Which share of Co replaced by Ir gives TiAlCoRu (F-43m) a lattice parameter a of 5.92 Å, within 0.01 Å? We find out by calculation with r2SCAN in the unnamed plane-wave code. Runs are available only at 0, 33.3, 66.7 and 100 %.

First run: at 100 %, the result is 6.06 Å. The first run used an extreme setting. Its value is too high. Only settings on one side remain. The next run uses 33.3 %. It gives 5.97 Å. We moved in the right direction, but too little. The next setting, 0 %, goes further. The result is 5.92 Å. This falls within the tolerance. No further runs are needed.